Which strain along [100] under uniaxial stress gives Be2SeS (I-42d) a basal-plane lattice thermal conductivity at 300 K of 52.7 W/(m K), within 0.2 W/(m K)? Runs with r2SCAN in VASP 6.6.1 settle it. No setting other than -0.8, 0, +0.8 and +1.6 % can be run.

The first run, at 0 %, gives 54.5 W/(m K). Since one run cannot tell which way lowers the value, the next run is at +0.8 %, giving 52.7 W/(m K). That meets the target 52.7 W/(m K) within the tolerance. Search complete after two runs.